The task is to identify, among 10 crystals of two elements, a crystal whose band gap equals 6.4 eV within 0.2 eV. Calculations are performed with PBEsol+D3(BJ) in PySCF 2.15.1 for one candidate at a time. All calculations start from crystal structures that had been relaxed beforehand with r2SCAN. Already available for every candidate is the mean atomic mass, listed in the following table.

```
candidate    structure  mean atomic mass (u)
K3P              Fm-3m                    37
Ga2Te5            I4/m                   111
NaF          rock salt                    21
NaI          rock salt                    75
GaS               Pnnm                    51
InP        zinc blende                    73
CdCl2             Pnnm                    61
NaCl         rock salt                    29
NaBr         rock salt                    51
K3Bi             Fm-3m                    82
```

Earlier results for crystals of two elements show that those with a higher mean atomic mass mostly have a smaller band gap, and this guides the choice of the next candidate.

1. For NaCl, with which the search opens, the result is 5.0 eV.
2. Because the last result is too low, we move to NaF, whose mean atomic mass of 21 u is lower. The calculation yields 6.5 eV.

This crystal thus meets the target within the tolerance, which concludes the search after two runs.